# Screening of crystals of space group Imm2 for a specified volume per atom

To determine which of 12 crystals of space group Imm2 has a volume per atom of 22.73 Å³ (tolerance 0.70 Å³), successive PBE calculations were performed in VASP 6.6.1, one candidate at a time.

The mean atomic mass, which is already known for every candidate, is listed below.

| candidate | mean atomic mass (u) |
|---|---|
| In2Te2O | 100 |
| MgSi4N2 | 24 |
| Be3TeSe2 | 52 |
| SiGe5 | 65 |
| In2BAs3 | 78 |
| WCl4F2 | 52 |
| AlIn2As3 | 80 |
| Be3Se2S | 36 |
| BaTe | 132 |
| B3As2N | 33 |
| Na3LaO3 | 37 |
| NbP | 62 |

In previous work on crystals of space group Imm2, crystals with a higher mean atomic mass were found for the most part to have a larger volume per atom. This observation informed the order in which candidates were examined. The first candidate, NbP, gave a volume per atom of 16.00 Å³. To raise the value, a candidate with a higher mean atomic mass was selected. AlIn2As3, with 80 u, gave 27.41 Å³. A linear estimate based on the two latest results puts the target near a mean atomic mass of 73 u. The nearest remaining candidate is In2BAs3, with 78 u, which yielded 23.50 Å³. With the result above the target, the search moved to SiGe5, whose mean atomic mass is lower at 65 u, and obtained 23.20 Å³. As the value lies within the tolerance, this is the crystal sought, found after four runs.